Crystals that contain silicon screened for a target maximum zone-centre phonon frequency without LO shift

Among 10 crystals that contain silicon, the task is to find one with a maximum zone-centre phonon frequency without LO shift of 819 cm⁻¹, within 20 cm⁻¹. The maximum zone-centre phonon frequency without LO shift is calculated with PBEsol in VASP, one candidate at a time. From earlier calculations, the mean nearest-neighbour distance is already known for each candidate. The values are as follows.

| candidate | mean nearest-neighbour distance (Å) |
|---|---|
| Si5Ge (P3m1) | 2.358 |
| PdIrSi2 (Pmm2) | 2.444 |
| ZrSi3O8 (Fmm2) | 1.645 |
| Ti2WSi2 (P4/mbm) | 2.459 |
| WMoSiC (P3m1) | 2.279 |
| WSiAs (P4/nmm) | 2.556 |
| Mg4HfSiO8 (F-43m) | 1.870 |
| Ti3SiO8 (Cmmm) | 1.858 |
| SiGeO4 (I4_1md) | 1.791 |
| NiSi (Pnma) | 2.264 |

Earlier results for crystals that contain silicon show that those with a larger mean nearest-neighbour distance mostly have a lower maximum zone-centre phonon frequency without LO shift. This guides the choice of candidates.

1. First, PdIrSi2 is calculated, giving 372 cm⁻¹.
2. This is too low, so the next candidate has a smaller mean nearest-neighbour distance: Ti3SiO8, whose mean nearest-neighbour distance is 1.858 Å. It gives 820 cm⁻¹.

With this result, the search for a crystal near 819 cm⁻¹ is complete.